A target maximum zone-centre phonon frequency without LO shift among crystals of space group P3m1

The task is to find a crystal with a maximum zone-centre phonon frequency without LO shift of 302.2 cm⁻¹, within 4.0 cm⁻¹, among 10 crystals of space group P3m1. Each candidate is calculated separately with PBE+D3(BJ) in SIESTA. The mean atomic mass of every candidate is already known. The table lists it.

| candidate | mean atomic mass (u) |
|---|---|
| ZnCdHgS3 | 79 |
| Cd2SeS | 84 |
| Mg2SeS | 40 |
| Ga3InTeSe3 | 86 |
| Ga2AsP | 61 |
| Cd2HgSeS2 | 95 |
| MgSnN2 | 43 |
| Zn4SeS3 | 55 |
| ZnCdHgTe3 | 127 |
| Al2SbAs | 63 |

Among crystals of space group P3m1, a higher mean atomic mass has in earlier results mostly gone together with a lower maximum zone-centre phonon frequency without LO shift. The search draws on this tendency.

We begin with Mg2SeS, which gives 382.2 cm⁻¹.

Since the value is too high, the next candidate should have a higher mean atomic mass. For Zn4SeS3 (55 u), the result is 360.8 cm⁻¹.

The last two results define a straight line. It reaches the target at a mean atomic mass of roughly 96 u, so Cd2HgSeS2, at 95 u, is next. Its value is 287.2 cm⁻¹.

By a linear estimate from the last two results, the target corresponds to a mean atomic mass near 87 u. The closest remaining candidate is Ga3InTeSe3 (86 u), which yields 298.3 cm⁻¹.

The tolerance is satisfied. The search ends with this crystal.